## Which value of the pressure brings MoC (P6_3/mmc) to the wanted maximum zone-centre phonon frequency without LO shift

The question was what pressure brings the maximum zone-centre phonon frequency without LO shift of MoC (P6_3/mmc) to 737 cm⁻¹, give or take 2 cm⁻¹. I searched for the answer with PBEsol in the unnamed code. Runs are possible only at 0, 4, 8 and 12 GPa.

The first calculation was at 0 GPa. It came out at 713 cm⁻¹.

The value from my first run was too low, and that run had used the last setting available in that direction. That left one side only, so I tried 8 GPa and got 736 cm⁻¹.

Close enough to the target, so I stopped here.